Finding the thickness of a hydrogen-capped film with (11-20) faces that gives SiC (wurtzite) a set minimum direct gap

Using PBE+D3 in GPAW 26.7.0, we searched for the thickness of a hydrogen-capped film with (11-20) faces giving a minimum direct gap of 3.679 eV for SiC (wurtzite), to within 0.040 eV. The structures had been relaxed beforehand with PBEsol. Runs were possible only at 4.6, 6.2, 7.7 and 9.2 Å.

Starting at 7.7 Å, we obtained 3.049 eV. The value was below the target, and the direction was not yet known, so we tried 9.2 Å next. This gave 2.834 eV. The previous step led away from the target, so 6.2 Å came next. It gave 3.401 eV. The last step went the right way but not far enough, so the next run was at 4.6 Å. It gave 3.682 eV. It was within the tolerance, so the search stopped there.